The aim is to find the pressure at which the band gap of AlGaBN3 (P3m1) reaches 4.740 eV, to within 0.010 eV. This is determined from calculations with HSE06@PBE in GPAW 26.7.0. The geometries come from an earlier relaxation with PBE. Runs can be carried out at 0, 1.5, 3, 4.5 and 6 GPa, and nowhere in between.

At 0 GPa, the first calculation gives 4.582 eV.
A value below the target from the first run, taken at an end of the range, leaves only one direction open. Next in that direction is 3 GPa, with a result of 4.689 eV.
The last two runs, joined by a straight line, reach the target at approximately 4.4 GPa. The next run is therefore at 4.5 GPa, which gives 4.739 eV.
The result is within the tolerance, and no further runs are needed.